Goal: a minimum direct gap of 0.8 eV, within 0.1 eV. Candidates: 10 crystals of space group R3. Method: PBE in CP2K, one candidate per run.

Earlier calculations give the formation energy of each candidate. The table lists them.

\begin{tabular}{lr}
\hline
candidate & formation energy (eV/atom) \\
\hline
LuAlGa2S6 & -1.0189 \\
Na3PH6O7 & -1.5656 \\
Na2Nb2Se3O3 & -1.3975 \\
ScAl2GaO6 & -2.7688 \\
HfTiGaCuO6 & -2.3634 \\
MgHfZnSiO6 & -2.6295 \\
HfCd2SnO6 & -1.9242 \\
ScInO3 & -2.4442 \\
NaTi2BiO6 & -2.4106 \\
Sr2CaGa3Si3H3 & -0.3929 \\
\hline
\end{tabular}

Earlier results for crystals of space group R3 help here. In these, the minimum direct gap is mostly smaller when the formation energy is higher.

The first candidate is ScInO3. Its minimum direct gap comes out as 2.9 eV. The result is above the target. We pick a crystal with a higher formation energy. This is Na2Nb2Se3O3, at -1.3975 eV/atom. It gives 0.8 eV. So this is the crystal we wanted. It meets 0.8 eV.